Problem: find the strain along [1-100] under uniaxial stress for which the volume per atom of HfTiN2 (P3m1) equals 10.695 Å³ within a tolerance of 0.005 Å³. Calculations use MACE-MPA-0 in MACE. Consider only -1, -0.5, 0, +0.5 and +1 %, since runs at any other setting are not possible here.

At 0 %, the calculation yields 10.673 Å³. The current result is too low. It is known that stretching a crystal usually gives it more volume. The search therefore moves to +1 %, which gives 10.720 Å³.

Drawing a straight line through the last two results puts the target near +0.47 %. The closest setting available is +0.5 %. It gives 10.696 Å³. The value is accepted. In total, three runs were made.